# Finding the pressure for a set maximum zone-centre phonon frequency without LO shift in MgO (wurtzite)

The task is to find the pressure that brings the maximum zone-centre phonon frequency without LO shift of MgO (wurtzite) to 544.8 cm⁻¹, within 2.0 cm⁻¹. Each run uses PBEsol in VASP. Runs are possible at 0, 1.5, 3, 4.5 and 6 GPa only.

A first run at 0 GPa returns 526.1 cm⁻¹. The opening run takes the outermost setting and falls short of the target. No setting lies further out, so the next candidate is 1.5 GPa. It gives 545.1 cm⁻¹. The value falls within the tolerance of the target, which ends the search.